**The share of Hf replaced by Zr at which HfN (rock salt) reaches a target transverse speed of sound**

We look for the share of Hf replaced by Zr at which the transverse speed of sound of HfN (rock salt) reaches 4.28 km/s within 0.04 km/s, and answer this with PET-OMAD-S calculations in UPET. Calculations are possible at 0, 25, 50, 75 and 100 % and at no intermediate or further settings.

The first run, at 50 %, gives 3.69 km/s.

The value is too low. With only one run we cannot tell the direction, so we try 25 % as well and obtain 3.53 km/s.

The direction is wrong. At 100 %, on the opposite side, the result is 4.25 km/s.

The value falls within the tolerance, and the search concludes here.